At what thickness of a film with (001) faces does the work function of HfN (rock salt) reach 2.26 eV, to within 0.02 eV? We answer this with calculations using PBE in the unnamed code. Runs are available at 4.5, 6.8, 9.1 and 11.3 Å only, so the answer must be sought among these settings.

The first run, at 4.5 Å, gives 2.82 eV. The opening run, at an extreme setting, gave too high a value. That leaves settings on a single side. Next is 6.8 Å, with a result of 2.35 eV. Not far enough yet, although the direction is right. A run further on, at 9.1 Å, returns 2.29 eV. The last step went the right way but not far enough, so we go further, to 11.3 Å. This gives 2.25 eV. We are within the tolerance, so the search is complete.